### Picking a crystal by its refractive index from crystals that contain nitrogen

Among 13 crystals that contain nitrogen, which one has a refractive index of 2.165, within 0.040? I find out with PBEsol calculations in the unnamed code, one crystal at a time. Before starting, I list the minimum direct gap of the candidates, which earlier calculations have already provided.

| candidate | structure | minimum direct gap (eV) |
|---|---|---|
| Si2Ge3SnN8 | Pm | 2.2 |
| Sc5AlN6 | P-6m2 | 1.4 |
| Ba2SiGeN4 | I-4 | 2.6 |
| SiC2N4 | Pn-3m | 4.2 |
| Sc3GaN4 | R-3m | 1.5 |
| Sc2GaIn2N5 | R-3m | 1.7 |
| InAlN2 | C2/m | 1.7 |
| SiGe5N8 | I-4 | 2.3 |
| MgGePN | P3m1 | 1.8 |
| ScBN2 | P3m1 | 2.1 |
| Ga6PN5 | P31m | 1.3 |
| Th2BrN2Cl | P2_1/m | 2.5 |
| CaAlNO | Pmc2_1 | 2.3 |

To pick candidates, I rely on what earlier results show for crystals that contain nitrogen: those with a larger minimum direct gap mostly have a lower refractive index.

1. I start with Sc5AlN6. The calculation gives 2.724.
2. This is too high, so I take a crystal with a larger minimum direct gap next: Ba2SiGeN4, whose minimum direct gap is 2.6 eV. It gives 2.506.
3. The result is above the target. I therefore choose SiC2N4, with a larger minimum direct gap of 4.2 eV, and get 1.616.

At this point I have to report that the search found nothing. From the rule I followed and the results collected, the minimum direct gap of the wanted crystal should lie between 2.6 eV and 4.2 eV. No candidate still on my list has a minimum direct gap in that range. For comparison, the closest result was Ba2SiGeN4's, 2.506.